The volume per atom of MgCd2SeS2 (P3m1) should come to 24.729 Å³, within 0.030 Å³. Runs with PBEsol in VASP 6.6.1 search for the biaxial strain in the (11-20) plane that gives it. Calculations can be done at -2.4, -1.6, -0.8 and 0 % and at no other settings.

Starting at 0 % gives 25.112 Å³. The value so far is too high. Since stretching a crystal usually gives it more volume, the next run uses -1.6 %, which gives 24.719 Å³.

This meets the target of 24.729 Å³ within tolerance, and no further runs are needed. Interpolation between the runs puts exactly 24.729 Å³ at about -1.559 %.